The question here is at which strain along the line at right angles to a shortest lattice vector under uniaxial stress the band gap of GaTe (single layer) reaches 1.59 eV, within 0.02 eV. We answer it with PBEsol+D3 calculations in GPAW. Before these calculations, the structures were relaxed with a different method, PBEsol. The choice is limited to 0, +1, +2 and +4 %. Runs at other settings are not possible.

The search begins at +1 %, with a result of 1.48 eV. This is too low, and one run does not tell us which way to go, so a second run is made at 0 %. It gives 1.39 eV.

The last two points, joined by a straight line, suggest about +2.2 %. We take the nearest available setting, +2 %, which gives 1.56 eV. The result moved toward the target without reaching it. Going further, to +4 %, gives 1.64 eV. Settings +2 % and +4 % bracket the target of 1.59 eV, but neither result lies within the tolerance, and there is no available setting between them. The best we can report is +2 %, which gave 1.56 eV. Linear interpolation between the two places the target at about +2.8 %.